Which of the crystals of space group P31m comes closest to the wanted mean nearest-neighbour distance

The goal is a crystal with a mean nearest-neighbour distance of 2.2626 Å, within 0.0200 Å, from among 9 crystals of space group P31m. Each candidate is computed separately using SevenNet-0 in SevenNet. Known values of mean atomic mass for the candidates are listed below.

```
candidate     mean atomic mass (u)
Cd6Te3SeS2                     100
Si2GeSn                         62
In6SbAs2P3                      88
LuY2Bi3O9                       75
MgCd5O6                         57
Al3GaB2As6                      52
Hg6Te3SeS2                     144
Zn6Te3SeS2                      77
YSc3Al3In2N9                    37
```

Previous results for crystals of space group P31m relate the two properties. Those with a higher mean atomic mass mostly have a larger mean nearest-neighbour distance, and this directs the choice. The search starts with Hg6Te3SeS2, which gives 2.6839 Å. This is too high, so a crystal with a lower mean atomic mass is next: Zn6Te3SeS2, with 77 u. It gives 2.4756 Å. Since the value is too high, the search moves to a lower mean atomic mass. Al3GaB2As6, with 52 u, gives 2.2590 Å. The calculation for Al3GaB2As6 gives 2.2590 Å, which meets the target.